For ZnCdSeS (P3m1), we look for the biaxial strain in the (0001) plane at which the in-plane stress comes to -1.13 GPa, allowing a deviation of 0.30 GPa. Each run uses PBE+D3(BJ) in GPAW 26.7.0. Calculations are available only at the following settings: -2.4, -1.2, +1.2 and +2.4 %.

At -2.4 %, the first result is -2.67 GPa. Recall that more stretching needs more tensile stress. The value so far being too low, the next run takes -1.2 %, and the result is -1.30 GPa. Here the result meets the target within the tolerance, and the search is complete after two runs.